# Setting the mean nearest-neighbour distance of CdSe (wurtzite) by adjusting the pressure

I ask at which pressure the mean nearest-neighbour distance of CdSe (wurtzite) reaches 2.5748 Å, within 0.0020 Å, and answer this with Stillinger-Weber calculations in LAMMPS. The settings available to me were 0, 1, 2 and 3 GPa, and I have no results in between.

The initial run at 0 GPa gives a value of 2.6197 Å. At this point my result was too high. It is known that pressure usually brings the atoms closer together, so the next setting I chose was 2 GPa, and it yielded 2.5889 Å. A straight line through the last two runs reaches the target at about 2.9 GPa. The nearest available setting is 3 GPa, which gives 2.5747 Å. This matches the target of 2.5748 Å within the tolerance, so I stopped the search after three runs.